Finding a crystal with a target density among crystals of space group P-4m2 that contain phosphorus

Here the search is over 14 crystals of space group P-4m2 that contain phosphorus for a density of 3.55 g/cm³, allowing 0.10 g/cm³. The calculations are done one at a time with PBE in VASP. The table below lists the mean atomic mass of each candidate, which is known in advance.

| candidate | mean atomic mass (u) |
|---|---|
| AlGa5P6 | 46.79 |
| GaP2 | 43.89 |
| Ga2AsP | 61.34 |
| Al5P2 | 28.12 |
| ScAl2P3 | 31.97 |
| Sc3BP2 | 34.60 |
| AlB3P4 | 22.91 |
| AlGa3P4 | 45.01 |
| Ga4BiP3 | 72.60 |
| B4Sb3P | 54.94 |
| Ga4SbP3 | 61.70 |
| Ga4AsP3 | 55.84 |
| Si7P | 28.45 |
| LiGe2P3 | 40.85 |

To choose the next candidate, it helps that for crystals of space group P-4m2 that contain phosphorus a higher mean atomic mass has mostly gone with a higher density in earlier results.

The first candidate, AlB3P4, gives 2.77 g/cm³.

That falls short, so the next candidate is ScAl2P3, with a higher mean atomic mass of 31.97 u. Its result is 3.17 g/cm³.

The linear estimate from the last two results is a mean atomic mass of roughly 40.58 u. LiGe2P3, with 40.85 u, is the closest of those left, and its result is 4.10 g/cm³.

From a straight line through the two most recent results, the target should sit at a mean atomic mass of about 35.60 u. The best match left is Sc3BP2 at 34.60 u, giving 3.52 g/cm³.

That is within tolerance, so this crystal is the answer to the search.